At which share of Sb replaced by As does the lattice parameter b of Ga3InSb4 (Amm2) come to 8.7685 Å, to within 0.0300 Å? Calculations with PBE in GPAW are used to answer this. Calculations are available only at the following settings: 0, 25, 50, 75 and 100 %.

Starting at 0 %, the value obtained is 8.9352 Å. At the extreme setting used first, the value was too high. This leaves only the settings on one side to be tried. The run at 50 % gives 8.6048 Å.

Linear estimation from the two latest results suggests a setting of about 25 %. The nearest one available, 25 %, returns 8.7613 Å. The result is within the tolerance, so no further run is needed. In total, three runs were made.